**Share of Ba replaced by Sr and the volume per atom of BaTiO3 (cubic perovskite)**

At which share of Ba replaced by Sr does the volume per atom of BaTiO3 (cubic perovskite) reach 11.9 Å³, within 0.1 Å³? Calculations with r2SCAN in the unnamed code answer this. We can compute results at 0, 33.3, 66.7 and 100 %, and at no other setting.

We start at 33.3 %. The result is 12.5 Å³. This lies above the target. To learn which way to go, a second run follows at 66.7 %. It yields 12.2 Å³. The step helped but was too small. Going on to 100 % gives 11.9 Å³. This is within the tolerance, and the search ends.